We search 11 point defects in crystals that contain selenium for a change in volume per atom of 1.64 %, allowing 0.20 %. The candidates are calculated one after another with MACE-MPA-0, using MACE.

Earlier calculations give the distance to the site's neighbours of each candidate, as listed in the table below.

```json
[
  {"candidate": "ZnSe", "crystal structure": "wurtzite", "defect": "Sb-doped, cell of 36 atoms", "mean distance to neighbours (Å)": 2.82},
  {"candidate": "Cd6Se5S", "crystal structure": "R3", "defect": "In-doped, cell of 24 atoms", "mean distance to neighbours (Å)": 2.66},
  {"candidate": "Zn3Cd2Te3Se2", "crystal structure": "R3m", "defect": "11.1% P", "mean distance to neighbours (Å)": 2.40},
  {"candidate": "Ti5Se4", "crystal structure": "I4/m", "defect": "Hf-doped, cell of 27 atoms", "mean distance to neighbours (Å)": 2.75},
  {"candidate": "In2Ni3Se2", "crystal structure": "R-3m", "defect": "N-doped, cell of 28 atoms", "mean distance to neighbours (Å)": 1.87},
  {"candidate": "AgSnSe2", "crystal structure": "R-3m", "defect": "25% Pb", "mean distance to neighbours (Å)": 2.98},
  {"candidate": "NiAsSe", "crystal structure": "P2_13", "defect": "P-doped, cell of 24 atoms", "mean distance to neighbours (Å)": 2.36},
  {"candidate": "MnHgSe2", "crystal structure": "Cm", "defect": "Cr-doped, cell of 32 atoms", "mean distance to neighbours (Å)": 2.55},
  {"candidate": "Cu2ZnSnSe4", "crystal structure": "I-42m", "defect": "Sb-doped, cell of 32 atoms", "mean distance to neighbours (Å)": 2.73},
  {"candidate": "Cd3SeS2", "crystal structure": "P-3m1", "defect": "25% Bi", "mean distance to neighbours (Å)": 3.16},
  {"candidate": "Zn4Cd4Te5Se3", "crystal structure": "Pm", "defect": "25% Ga", "mean distance to neighbours (Å)": 2.78}
]
```

In point defects in crystals that contain selenium, as earlier results show, the change in volume per atom is mostly larger where the distance to the site's neighbours is larger. This points to which candidate to take.

For the first candidate, Zn3Cd2Te3Se2 with 11.1% P, the calculation gives -2.66 %. This is too low, so the next candidate should have a larger distance to the site's neighbours: AgSnSe2 with 25% Pb, with 2.98 Å. It gives 1.10 %. The linear estimate from the last two results is a distance to the site's neighbours of about 3.06 Å. Of the crystals left, Cd3SeS2 with 25% Bi, at 3.16 Å, is nearest, and it gives 6.37 %. Across three runs, no crystal was found that meets the requirement. The reasoning is as follows: the rule and the results gathered so far point to a distance to the site's neighbours between 2.98 Å and 3.16 Å, but none of the candidates still untried has a value in that window. The closest result was obtained for AgSnSe2 with 25% Pb, namely 1.10 %.